The biaxial strain in the (11-20) plane is varied until the density of NbN (WC type) lies within 0.010 g/cm³ of 7.918 g/cm³. The density is obtained with SevenNet-l3i5 in SevenNet. Only the settings -0.75, 0, +0.75 and +1.5 % are available for calculation.

The search starts at 0 %, which gives 7.988 g/cm³.

The last result was too high. The relevant physical fact is that stretching a crystal usually lowers its density. Accordingly, +0.75 % was chosen next. This run gave 7.913 g/cm³.

The target is met within the tolerance. The search ends with this run.